The task was to find a crystal with a band gap of 5.899 eV, within 0.200 eV, among 12 crystals that contain hafnium. Calculations used HSE06@PBE in GPAW, one crystal after another. The crystal structures had been relaxed with PBE before these calculations. For each candidate, the mean atomic mass was known in advance. The table gives it.

| candidate | mean atomic mass (u) |
|---|---|
| Hf3GeO8 (Cmmm) | 61.3 |
| HfWO5 (Pmn2_1) | 63.2 |
| HfPbO3 (Pbam) | 86.7 |
| HfSnO4 (P2/c) | 60.2 |
| ZrHf3S8 (P-4m2) | 73.6 |
| Ba2ZrHfSO5 (Imma) | 65.6 |
| BaHfAl2O6 (Imm2) | 46.6 |
| Hf2GeSn3N8 (Pm) | 64.1 |
| Hf4TeS3O20 (Pm) | 44.9 |
| Zr3HfSe8 (P-4m2) | 90.3 |
| BaHfAl2O6 (P4/mmm) | 46.6 |
| Y2HfO5 (Cmcm) | 54.5 |

The choice followed earlier results for crystals that contain hafnium. In these, the band gap was mostly smaller where the mean atomic mass was higher. Hf3GeO8 was calculated first. The band gap was 4.128 eV. That was too low. So a crystal with a lower mean atomic mass came next: BaHfAl2O6 (Imm2), with 46.6 u. It gave 5.711 eV. That was within the tolerance, so this crystal was the one sought. No more crystals were tried.